**Setting the volume per atom of In4Sb3P (P-43m) by strain along [110] under uniaxial stress**

The target is a volume per atom of 32.39 Å³ for In4Sb3P (P-43m), within 0.02 Å³. To find the strain along [110] under uniaxial stress that gives it, runs with MACE-MPA-0+D3(BJ) in MACE were made. Only the following settings are available for the runs: -1.5, -0.75, 0, +0.75 and +1.5 %.

Starting at 0 %, the calculation yields 32.30 Å³. Because stretching a crystal usually gives it more volume, a value that is too low calls for a move toward +1.5 %. The run there gives 32.45 Å³.

A straight line through the last two runs reaches the target at about +0.90 %. The nearest available setting is +0.75 %, which gives 32.38 Å³. Since the result falls within the tolerance of the target, the search ends.

For reference, the complete set of runs is tabulated here in chronological order.

\begin{tabular}{lr}
\hline
strain (\%) & volume per atom (Å³) \\
\hline
0 & 32.30 \\
1.5 & 32.45 \\
0.75 & 32.38 \\
\hline
\end{tabular}